# A target volume per atom among crystals of space group I-4

The task is to find, among 11 crystals of space group I-4, a crystal whose volume per atom is 11.10 Å³ to within 0.70 Å³. I run PBE calculations in VASP for one candidate after another. For every candidate I already know the mean atomic mass, as the following table shows.

```
candidate	mean atomic mass (u)
MgAlPS4	30.07
BPO4	17.63
Ge4N3	47.51
Al2GaTe4	90.58
Ga2SnSe4	82.01
Ag2HgSiSe4	95.04
P4C	27.18
Al2CuSe4	61.91
Cu2ZnSnSe4	78.38
ZnRu2Te4	111.13
Be2SeO4	23.00
```

Within crystals of space group I-4, the earlier data show that a higher mean atomic mass usually means a larger volume per atom. This guides which crystal I look at next.

I start with Ag2HgSiSe4, whose volume per atom comes out as 26.71 Å³. That is too high, so I turn to a crystal with a lower mean atomic mass: P4C, whose mean atomic mass is 27.18 u. It gives 16.93 Å³. Too high, so the next candidate should have a lower mean atomic mass. I pick BPO4, with 17.63 u, which gives 11.02 Å³. So this is the crystal the search was after, and I stop here.